# Locating a required surface energy among films that contain yttrium

Among 10 films that contain yttrium, we seek a surface energy of 0.77 J/m², within 0.07 J/m². Each trial is one LDA calculation in the unnamed code. From earlier calculations, the candidates have the following values of mean nearest-neighbour distance.

| candidate | crystal structure | film | mean nearest-neighbour distance (Å) |
|---|---|---|---|
| YSc2In2N5(010) | Imm2 | 4.6 Å | 2.21 |
| YIr2Si2(100) | I4/mmm | 12.0 Å | 2.48 |
| YTaC2(11-20) | R-3m | 4.9 Å | 2.19 |
| YP(001) | rock salt | 14.0 Å | 2.75 |
| YBiTeO2(100) | I4mm | 5.8 Å | 2.37 |
| LaYO3(001) | C2/m | 11.4 Å | 2.25 |
| La2YScO6(010) | Cm | 3.7 Å | 2.09 |
| NaYAsBr(11-20) | R3m | 12.4 Å | 2.76 |
| YB6(111) | Pm-3m | 7.0 Å | 1.78 |
| Y4Te4SeS(100) | Imm2 | 8.9 Å | 2.79 |

Use the trend found earlier for films that contain yttrium: a larger mean nearest-neighbour distance mostly means a lower surface energy. First, YTaC2(11-20). Its surface energy comes out as 3.11 J/m². Too high, so the next pick has a larger mean nearest-neighbour distance: Y4Te4SeS(100), 2.79 Å, giving 0.72 J/m². This is the crystal sought, found after two runs.